Which pressure brings the volume per atom of BP (wurtzite) to 11.73 Å³, give or take 0.05 Å³? Runs with GFN1-xTB in tblite settle it. The available runs cover 0, 4, 8 and 16 GPa and nothing in between.

Starting from 0 GPa, the calculation gives 11.98 Å³.

It is known that pressure lowers the volume per atom. With the current value too high, the search moves to 8 GPa and obtains 11.46 Å³.

A straight line through the last two runs reaches the target at about 3.8 GPa. The nearest available setting is 4 GPa, which gives 11.71 Å³.

The value meets the target of 11.73 Å³ within the tolerance. The search is complete after three runs.

The following table collects each run described so far, from first to last.

| pressure (GPa) | volume per atom (Å³) |
|---|---|
| 0 | 11.98 |
| 8 | 11.46 |
| 4 | 11.71 |